## Identifying a crystal with a specified minimum direct gap among crystals of four elements

Calculations with PBE in Elk 10.4.9 were used to find which of 9 crystals of four elements has a minimum direct gap of 1.12 eV, within 0.07 eV. We calculated one candidate at a time. Before these calculations, the structures were relaxed with r2SCAN, which is a different method. The following table lists the mean atomic mass, which is known for every candidate.

| candidate | mean atomic mass (u) |
|---|---|
| ZrAl2PbO6 (P4/mmm) | 45 |
| Zn4Te2SeS (P3m1) | 78 |
| Hf2NiPtGe2 (P-4m2) | 126 |
| SrCdPF (P4/nmm) | 63 |
| ZnPbSeS (Pmm2) | 96 |
| BaCdPF (P4/nmm) | 75 |
| ZnCd2HgS4 (P3m1) | 77 |
| SrZrAl2O6 (P4/mmm) | 33 |
| CdPbSeS (Pmm2) | 108 |

The search is guided by a trend seen in earlier results for crystals of four elements. In these, a higher mean atomic mass is mostly accompanied by a smaller minimum direct gap. For the first candidate, SrCdPF, the minimum direct gap came out as 1.25 eV. The value was too high. The next candidate, BaCdPF, has a higher mean atomic mass of 75 u, and it gave 1.14 eV. It is therefore the crystal that was looked for. The search required two runs.